The question addressed was which of 10 crystals that contain gallium would have a maximum zone-centre phonon frequency without LO shift of 696.1 cm⁻¹ with a tolerance of 20.0 cm⁻¹. Calculations with PBEsol in the unnamed code were performed on one candidate at a time. For each candidate, the bulk modulus obtained in earlier calculations is listed in the table that follows.

```
candidate           bulk modulus (GPa)
AlGaCdSe4 (I-4)                     37
Ga2BP3 (Cmc2_1)                    106
Ga2In2Bi3As (Pmm2)                  43
AlGaIn2Sb3As (Cm)                   50
Sc4GaInN6 (Pm)                     205
MgGaInS4 (R3m)                      72
GaCuO2 (R-3m)                      168
AlGa3Sb3As (Cm)                     55
GaInSbN (R3m)                       71
GaIn3Sb2P2 (Cmm2)                   55
```

Among crystals that contain gallium, a higher bulk modulus had been found mostly to go with a higher maximum zone-centre phonon frequency without LO shift in earlier results. The search made use of this trend.

Starting with GaIn3Sb2P2, the calculation gave 294.7 cm⁻¹. As the value fell short of the target, the next candidate was GaCuO2, whose bulk modulus was higher at 168 GPa. The result was 705.3 cm⁻¹. The value agreed with the target of 696.1 cm⁻¹, so this crystal was taken as the one sought.